Locating the wanted minimum direct gap among crystals of space group I-4

Among 13 crystals of space group I-4, the workflow seeks one with a minimum direct gap within 0.1 eV of 2.8 eV, calculating the minimum direct gap with PBE in VASP for one candidate at a time. The table lists the volume per atom for each candidate, taken from earlier calculations.

| candidate | volume per atom (Å³) |
|---|---|
| Zr2HfTiO8 | 11.24 |
| LiYZrHfO6 | 12.99 |
| K2CdSiSe4 | 31.23 |
| LuTaSi2O8 | 9.94 |
| LiScZrHfO6 | 12.55 |
| Al2CdS4 | 23.26 |
| SiO2 | 16.57 |
| LiLaZrHfO6 | 13.44 |
| GaInAg2S4 | 23.64 |
| MgZnCd2Se4 | 27.39 |
| Li2CdSiTe4 | 31.72 |
| VBi2SbO8 | 13.66 |
| Al2CuAgS4 | 20.14 |

In earlier results on crystals of space group I-4, volumes per atom and minimum direct gaps mostly move in opposite directions, a larger volume per atom going with a smaller minimum direct gap. The search relies on this. First, SiO2 is calculated. Its minimum direct gap is 5.6 eV. Next, with a larger volume per atom: Li2CdSiTe4 (31.72 Å³), giving 1.7 eV. The linear estimate from the last two results is a volume per atom of about 27.45 Å³. The closest candidate left is MgZnCd2Se4, at 27.39 Å³, which gives 1.1 eV. The step to MgZnCd2Se4 led away from the target, which shows that volume per atom is only a rough guide. The search proceeds. Since the value is too low, the next candidate is Al2CdS4, whose volume per atom is smaller (23.26 Å³). Result: 2.8 eV. This crystal is the one sought, and the search ends.